# Finding the share of W replaced by Cr at which WMo2 (CdI2 type) reaches a target lattice parameter a

The aim was to find the share of W replaced by Cr that brings the lattice parameter a of WMo2 (CdI2 type) to 4.441 Å, within a tolerance of 0.002 Å, on the basis of r2SCAN calculations carried out in VASP. Runs can be carried out only at 0, 11.11, 16.67 and 25 %, with no intermediate settings.

Starting at 11.11 %, we obtain 4.454 Å. This is too high, and since a single run does not show which direction to take, a second run was made at 16.67 %, giving 4.445 Å. This moves toward the target without reaching it, and the next run, further on at 25 %, yields 4.434 Å. The search ends without a setting inside the tolerance. The neighbouring settings 16.67 % and 25 % give results on either side of 4.441 Å, and of these, 16.67 % is the closer, with 4.445 Å. Linear interpolation between the two gives about 19.7 % for the target.